**Progress on finding the pressure that gives Sr2TiO4 (I4/mmm) the wanted density**

The question for this part of the work was at what pressure the density of Sr2TiO4 (I4/mmm) comes to 5.08 g/cm³, within 0.01 g/cm³. We answered it with rigid-ion Morse calculations in LAMMPS. The set of settings we were able to run comprises 0, 2, 4, 6 and 8 GPa and nothing else.

At 0 GPa, the first calculation returned 4.92 g/cm³.

The value obtained so far was too low, and since pressure raises the density, the search moved to 2 GPa, which gave 5.00 g/cm³.

A straight line through the last two runs reaches the target at about 4.0 GPa. The nearest available setting is 4 GPa, and the run there gave 5.08 g/cm³.

The result matches the target of 5.08 g/cm³ within the tolerance, and with three runs made the search was finished.

For reference, every run mentioned above is collected in the following table in the order it was carried out.

| pressure (GPa) | density (g/cm³) |
|---|---|
| 0 | 4.92 |
| 2 | 5.00 |
| 4 | 5.08 |